This entry records a search for the share of Pd replaced by Re at which Pd (fcc) attains a lattice parameter a of 3.934 Å to within 0.003 Å, using CHGNet 0.3.0 in the chgnet package. Calculations for this entry are available only at 0, 3.7, 6.25 and 12.5 %.

The first run, at 6.25 %, gives 3.944 Å.

This is too high, and since a single run does not show which way to go, a second one is made at 0 %, giving 3.953 Å.

By a linear estimate from the last two runs, the target should lie near 13.2 %. Using the closest available setting, 12.5 %, gives 3.929 Å.

Although 6.25 % and 12.5 % are adjacent settings whose results enclose the target of 3.934 Å, neither falls within the tolerance, so the search finds no match. Of the two, 12.5 % comes closest at 3.929 Å. A linear interpolation between them suggests the target would be reached near 10.4 %.